**Searching crystals that contain oxygen for a target c-axis lattice thermal conductivity at 300 K**

One candidate at a time, calculations with PET-OMAD-S in UPET 0.3.1 determine the c-axis lattice thermal conductivity at 300 K until one of 12 crystals that contain oxygen gives 22 W/(m K) within 3 W/(m K). Each candidate comes with a known mean atomic mass, given below.

```json
[
  {"candidate": "MgCdO2", "structure": "I-42d", "mean atomic mass (u)": 42},
  {"candidate": "ScPO4", "structure": "I4_1/amd", "mean atomic mass (u)": 23},
  {"candidate": "Ga2O3", "structure": "R3m", "mean atomic mass (u)": 37},
  {"candidate": "SiO2", "structure": "P3_121", "mean atomic mass (u)": 20},
  {"candidate": "CaMgO2", "structure": "R-3m", "mean atomic mass (u)": 24},
  {"candidate": "MgSnB2O6", "structure": "R-3", "mean atomic mass (u)": 26},
  {"candidate": "MgCd3O4", "structure": "P-4m2", "mean atomic mass (u)": 53},
  {"candidate": "BNO4", "structure": "I-4", "mean atomic mass (u)": 15},
  {"candidate": "NaTlO2", "structure": "R-3m", "mean atomic mass (u)": 65},
  {"candidate": "BeO", "structure": "P4_2/mnm", "mean atomic mass (u)": 13},
  {"candidate": "ScVO4", "structure": "I4_1/a", "mean atomic mass (u)": 27},
  {"candidate": "CaAs2O6", "structure": "P-31m", "mean atomic mass (u)": 32}
]
```

The search relies on a trend from earlier results for crystals that contain oxygen: where the mean atomic mass is higher, the c-axis lattice thermal conductivity at 300 K is mostly lower. MgSnB2O6 comes first and gives 12 W/(m K). Since the value lies below the target, the search picks CaMgO2, whose mean atomic mass of 24 u is lower. It gives 16 W/(m K). That is too low, so the next candidate has a lower mean atomic mass: ScPO4, with a mean atomic mass of 23 u. It gives 23 W/(m K). This matches the target of 22 W/(m K), and the search ends after three runs.